Among 12 crystals of space group Cmcm, the aim was to find one with a maximum zone-centre phonon frequency without LO shift of 469.3 cm⁻¹ within 20.0 cm⁻¹. The maximum zone-centre phonon frequency without LO shift was calculated for one candidate at a time with PET-OMAD-S in UPET.

The mean atomic mass was already known for every candidate and is listed below.

```
candidate  mean atomic mass (u)
CdSO4                      34.7
BaPb                      172.3
Al2Cu                      39.2
In2PbP2                    99.8
NbSi2                      49.7
HfSi2                      78.2
TiSi                       38.0
BaGe                      105.0
SrSi                       57.9
NbB                        51.9
AlMoB                      44.6
YSi                        58.5
```

For crystals of space group Cmcm, previous results indicated that a higher mean atomic mass was mostly accompanied by a lower maximum zone-centre phonon frequency without LO shift. This trend was used to choose the next candidate. The initial candidate, YSi, gave a maximum zone-centre phonon frequency without LO shift of 350.3 cm⁻¹. Since the value fell short of the target, the next candidate had a lower mean atomic mass. This was Al2Cu (39.2 u), which gave 345.2 cm⁻¹. The rule of thumb failed for Al2Cu, whose result lay further from the target. The mean atomic mass alone was therefore not decisive, and the search went on. As the last result was too low, the search moved to a lower mean atomic mass and took CdSO4 (34.7 u), giving 1192.8 cm⁻¹. The value was above the target. A crystal with a higher mean atomic mass, TiSi at 38.0 u, was calculated next and yielded 456.1 cm⁻¹. This crystal was therefore the one sought, and the search ended.